We seek the biaxial strain in the (0001) plane at which the mean nearest-neighbour distance of ReMoSeS3 (P3m1) comes to 2.4272 Å, within 0.0007 Å. Each run is a calculation with PBE+D3(BJ) in VASP. Runs are possible at -1.5, 0, +1.5 and +3 % and at no other setting.

At 0 %, the calculation yields 2.4179 Å. The current value is too low. Since stretching a crystal usually moves its atoms apart, the setting should move accordingly. The next run uses +3 %. Its value is 2.4271 Å. This lies within the tolerance. The search ends here.